The question addressed here is at which biaxial strain in the (11-20) plane the density of AlN (wurtzite) reaches 3.34 g/cm³, within 0.01 g/cm³, and it is answered by MEAM calculations in LAMMPS. Calculations are available only at -4.5, -3, -1.5 and 0 %, so the answer can be given only in terms of these settings.

At −3 %, the initial run produces 3.31 g/cm³.
It is established that stretching a crystal usually lowers its density. As the value found up to this point is too low, the search continued at −4.5 %, where the calculation gave 3.34 g/cm³.
This lies within the tolerance of the target, and the search therefore ends here.